We look for the pressure that brings the mean nearest-neighbour distance of InBPN (P3m1) to 1.7997 Å, allowing a tolerance of 0.0020 Å. The calculations use PBE+D3 in CP2K. Since calculations could be done at 0, 4, 8 and 12 GPa only, the question must be answered among these values.

The first run, at 12 GPa, gives 1.7889 Å. The value so far is too low. Since pressure usually brings the atoms closer together, the next setting to try is 4 GPa, which gives 1.8119 Å. The linear estimate from the last two runs is about 8.2 GPa. The nearest setting we can use is 8 GPa, giving 1.7998 Å. That is close enough to 1.7997 Å, and the search stops after three runs.